### Matching a target density of states near the Fermi level among crystals that contain sulfur

Calculations with RPBE in SIESTA 5.4.2 were made for one candidate after another, to find among 10 crystals that contain sulfur one with a density of states near the Fermi level of 0.526 states/eV per atom within 0.030 states/eV per atom.

Earlier calculations had already given the volume per atom of every candidate. These values were as follows.

| candidate | structure | volume per atom (Å³) |
|---|---|---|
| TiCdSO2 | P4/mmm | 15.311 |
| Cs2BaTiS4 | P-3m1 | 31.627 |
| Cd3CS | Pmmm | 21.684 |
| Ti2CS | P6_3/mmc | 12.841 |
| Ta2Nb2TeC2S | Pmm2 | 15.339 |
| InS | rock salt | 24.320 |
| Cs2BaZrS4 | P-3m1 | 32.979 |
| Cs2BaHfS4 | P-3m1 | 32.531 |
| WS3 | ReO3 type | 26.290 |
| GaInS2 | P4/mmm | 21.849 |

Among crystals that contain sulfur, a larger volume per atom had mostly gone with a higher density of states near the Fermi level in earlier results, and the candidates were chosen accordingly.

1. The search started with Cs2BaTiS4, for which the result was 0.759 states/eV per atom.
2. A result that high called for a smaller volume per atom. The next candidate, WS3, with a volume per atom of 26.290 Å³, gave 0.681 states/eV per atom.
3. A straight line through the last two results put the target at a volume per atom of about 15.684 Å³. Of the remaining candidates, Ta2Nb2TeC2S (15.339 Å³) came nearest and gave 0.462 states/eV per atom.
4. This was too low, so a crystal with a larger volume per atom came next: Cd3CS, with 21.684 Å³. It gave 0.069 states/eV per atom.
5. Against the rule of thumb, the result for Cd3CS lay further from the target than before. The volume per atom thus did not account for everything, and the search proceeded. Since the value was below the target, the search moved to a larger volume per atom with InS, at 24.320 Å³, which gave 0.533 states/eV per atom.

This crystal was the one sought, and no further candidates were examined.